Selection from crystals that contain bromine by maximum zone-centre phonon frequency without LO shift

Among 15 crystals that contain bromine, a crystal with a maximum zone-centre phonon frequency without LO shift of 190 cm⁻¹, within 9 cm⁻¹, was sought. The maximum zone-centre phonon frequency without LO shift was calculated for one candidate at a time with PBE in Quantum ESPRESSO.

The table below lists the mean nearest-neighbour distance of each candidate as known from earlier calculations.

\begin{tabular}{lr}
\hline
candidate & mean nearest-neighbour distance (Å) \\
\hline
LiCuIBr (R3m) & 2.55 \\
BaBrF (P4/nmm) & 2.95 \\
KSrBr3 (P4/mbm) & 3.13 \\
In3I2Br (P-6m2) & 3.44 \\
PbBrCl (P4/nmm) & 3.12 \\
RbCaIBr2 (Pmma) & 3.08 \\
Cs2BrF (P4/mmm) & 3.45 \\
Cs2BrCl (R-3m) & 3.59 \\
CuBr (zinc blende) & 2.48 \\
BaBrCl (P4/nmm) & 3.18 \\
LiBr (NiAs type) & 2.75 \\
RbKIBr (P4/mmm) & 3.54 \\
BaPbAsBr (Pmm2) & 2.98 \\
CsBr (rock salt) & 3.69 \\
Rb3BrCl2 (P-6m2) & 3.39 \\
\hline
\end{tabular}

Among crystals that contain bromine, a larger mean nearest-neighbour distance has mostly gone with a lower maximum zone-centre phonon frequency without LO shift in earlier results, and the selection was made accordingly.

1. For CsBr, the first candidate, the calculated maximum zone-centre phonon frequency without LO shift is 64 cm⁻¹.
2. The value lies below the target. BaBrCl, whose mean nearest-neighbour distance is smaller at 3.18 Å, was calculated next and gives 189 cm⁻¹.

With this result within the tolerance, the search is complete. It required two runs.